The task: find the biaxial strain in its plane at which ZrSnSe4 (single layer) has a mean nearest-neighbour distance of 2.663 Å, give or take 0.001 Å. Calculations with LDA, run in VASP, will answer it. For this question, the allowed settings are -1.6, -0.8, 0, +0.8 and +1.6 %. A run at any other setting is not possible.

Our first try is at +0.8 %, and it gives 2.674 Å.

So far the value is too high. Since stretching a crystal usually moves its atoms apart, the next setting should lie on the side this points to, so we try -0.8 %. It gives 2.663 Å. We are now within the tolerance, which ends the search after two runs.